Exercise: search 13 crystals that contain gallium for a minimum direct gap of 1.7 eV. The tolerance is 0.1 eV. We calculate one candidate at a time with PBE0@PBE in GPAW. Before these calculations, all structures had been relaxed with PBEsol. Each candidate's mean atomic mass is given below. These values are known before the search begins.

| candidate | structure | mean atomic mass (u) |
|---|---|---|
| YGaN2 | R3m | 47 |
| Al4Ga2Sb3As3 | Cm | 70 |
| GaAl3N4 | P3m1 | 26 |
| GaAlAs2 | R3m | 62 |
| Ga3AsP2 | P3m1 | 58 |
| Ga3AsP2 | I-4m2 | 58 |
| AlGa2BN4 | P-42m | 29 |
| AlGa2AsP2 | I-4m2 | 51 |
| Mg2Al3GaO8 | Cm | 23 |
| AlGaO3 | R-3c | 29 |
| AlGaO3 | R3 | 29 |
| Y5GaN6 | P-6m2 | 50 |
| Al2GaInO6 | Pm | 33 |

We can use a trend found in earlier results for crystals that contain gallium. In these crystals, the minimum direct gap is mostly smaller where the mean atomic mass is higher. That guides our choice. First we take Mg2Al3GaO8. Its minimum direct gap is 5.8 eV. That value is too high. A higher mean atomic mass should help, so we try GaAlAs2 (62 u). The result is 2.2 eV. We draw a straight line through the last two results. It reaches the target near a mean atomic mass of 67 u. The closest candidate left is Al4Ga2Sb3As3 (70 u), which gives 1.7 eV. This is within the tolerance. So this crystal is the one we were looking for.